The task is to find, among 9 crystals that contain tellurium, a crystal whose Young's modulus is 46 GPa to within 1 GPa. Each candidate is calculated separately using the unnamed code with r2SCAN+D4.

The table below gives the volume per atom of each candidate, as known from earlier calculations.

```
candidate    structure  volume per atom (Å³)
Cs6TeSF2         Fm-3m                37.632
AlGaTeSe          P3m1                27.892
Al4TeSe2S         P3m1                25.830
Bi2Te2S           R-3m                32.157
Al2TeSe          P-6m2                28.333
Ga4TeSe2S         P3m1                25.300
CdTe       zinc blende                34.794
Ga2TeSe          P-6m2                27.655
Bi2Te2Se          R-3m                33.296
```

I used a trend from earlier results for crystals that contain tellurium. Those with a larger volume per atom mostly have a lower Young's modulus. I started with Al2TeSe. Its Young's modulus comes out as 40 GPa. The value is too low. So the next pick is Ga4TeSe2S, whose volume per atom is smaller, at 25.300 Å³. It gives 46 GPa. With this result, I have found the crystal I was looking for, after two runs.